### Finding a target mean nearest-neighbour distance among crystals that contain boron

Among 10 crystals that contain boron, one with a mean nearest-neighbour distance of 2.3798 Å, within 0.0200 Å, is sought. Calculations use PET-OMat-S in UPET 0.3.1, for one candidate at a time. The table below gives the known mean atomic mass of each candidate.

\begin{tabular}{lrr}
\hline
candidate & structure & mean atomic mass (u) \\
\hline
Al2B3Sb5 & R3m & 70 \\
B4As2PN & R3m & 30 \\
YPt4B & P6/mmm & 147 \\
Ga2BAsP2 & I-4m2 & 48 \\
ScIn4BAs5N & P3m1 & 75 \\
B3BiAs2 & P3m1 & 65 \\
Fe2NiOsB4 & Pm & 50 \\
FeCoNi2B4 & Pmm2 & 34 \\
Al2GaBBi4 & P3m1 & 121 \\
ScGaB2O6 & R-3 & 23 \\
\hline
\end{tabular}

Among crystals that contain boron, earlier results link a higher mean atomic mass to a larger mean nearest-neighbour distance in most cases. This guides the search.

For B4As2PN, the first candidate, the mean nearest-neighbour distance is 1.8687 Å. Since the result is too low, ScIn4BAs5N comes next. Its mean atomic mass of 75 u is higher. The calculation gives 2.3921 Å. This meets the target of 2.3798 Å, so the search ends here.